This page tracks a search through 12 crystals of space group Pmm2 for a maximum zone-centre phonon frequency without LO shift of 293 cm⁻¹ within 20 cm⁻¹, with each candidate calculated separately in VASP at the PBEsol level.

From previous calculations we already know the volume per atom of each candidate. These values are listed here.

```
candidate  volume per atom (Å³)
SiGe7                    22.370
AlC2N                     8.153
Si3GeC4                  10.719
ZrHfSe2O2                19.534
Na2ZnGeO4                10.523
CaMgAsI                  35.749
Na2CdGeO4                11.583
Al4Bi2SbP                27.974
NiPdSiGe                 13.413
CaTi2PbO6                12.559
GaBiSbP                  26.795
Na2HgGeO4                11.934
```

For crystals of space group Pmm2, earlier results suggest that the volume per atom and the maximum zone-centre phonon frequency without LO shift mostly move in opposite directions, so those with a larger volume per atom tend to have a lower maximum zone-centre phonon frequency without LO shift. This guides the choice.

For ZrHfSe2O2, the first candidate, the calculation yields 474 cm⁻¹.

That is too high, so a crystal with a larger volume per atom is next: GaBiSbP, whose volume per atom is 26.795 Å³. It gives 282 cm⁻¹.

That matches the target of 293 cm⁻¹ closely enough, and this crystal is the one the search was after.